# Finding the biaxial strain in the (110) plane for a set maximum atomic spin moment in MnGa4 (Im-3m)

The task is to find the biaxial strain in the (110) plane that brings the maximum atomic spin moment of MnGa4 (Im-3m) to 1.06 μB, within 0.01 μB. Each run uses MVS in VASP. The calculations use crystal structures relaxed beforehand with another method, PBEsol. Runs are possible at -1, 0, +1 and +2 % only.

The initial setting is +1 %, and the result is 1.14 μB.

This is above the target. One run does not show which way to move, so a second run follows at -1 %. It gives 1.06 μB.

The value falls within the tolerance of the target, which ends the search.